**Search over strain along [11-20] under uniaxial stress for a target density of TaReW2S8 (P-6m2)**

Using the unnamed code with r2SCAN+D3(BJ), we change the strain along [11-20] under uniaxial stress for TaReW2S8 (P-6m2) until its density lies within 0.008 g/cm³ of 7.476 g/cm³. Runs can be done only at -1, 0, +1 and +2 %.

Starting point: 0 %, giving 7.500 g/cm³.

The current result is too high. Because stretching a crystal usually lowers its density, the step goes to +1 %. It gives 7.462 g/cm³. Result: no suitable setting. The target 7.476 g/cm³ falls between the results of the adjacent settings 0 % and +1 %, both outside the tolerance. Best is +1 %, with 7.462 g/cm³, and a linear estimate gives about +0.6 %.